Among 12 crystals that contain silicon, we seek a crystal whose maximum zone-centre phonon frequency without LO shift equals 795.2 cm⁻¹ to within 30.0 cm⁻¹. Candidates are calculated one after the other with PBEsol, using Quantum ESPRESSO. Known values of the mean atomic mass for the candidates are as follows.

\begin{tabular}{lr}
\hline
candidate & mean atomic mass (u) \\
\hline
LiAg2Si (Heusler) & 62.7 \\
RuSi2 (fluorite) & 52.4 \\
SiC (P-6m2) & 20.0 \\
CoPdSi4 (P4/mmm) & 46.3 \\
NaSiNO (R3m) & 20.3 \\
Ti2SiGeO8 (I-4m2) & 27.0 \\
Hf2TiSiO8 (Cmm2) & 46.7 \\
LaRh2Si2 (I4/mmm) & 80.2 \\
GaSiO3 (P-31m) & 29.2 \\
MgSiN2 (R-3m) & 20.1 \\
TaIrSi (half-Heusler) & 133.8 \\
NiRuSi2 (P4/mmm) & 54.0 \\
\hline
\end{tabular}

The selection relies on a trend found earlier for crystals that contain silicon: a higher mean atomic mass mostly accompanies a lower maximum zone-centre phonon frequency without LO shift. The first calculation, for Ti2SiGeO8, yields a maximum zone-centre phonon frequency without LO shift of 973.3 cm⁻¹. Since the value is too high, the search moves to a higher mean atomic mass and takes CoPdSi4 (46.3 u), which yields 392.4 cm⁻¹. A straight line through the last two results places the target at a mean atomic mass of about 32.9 u. Of the remaining candidates, GaSiO3 comes nearest (29.2 u), and it gives 798.7 cm⁻¹. The target is met by GaSiO3, whose result is 798.7 cm⁻¹. In all, three runs were required.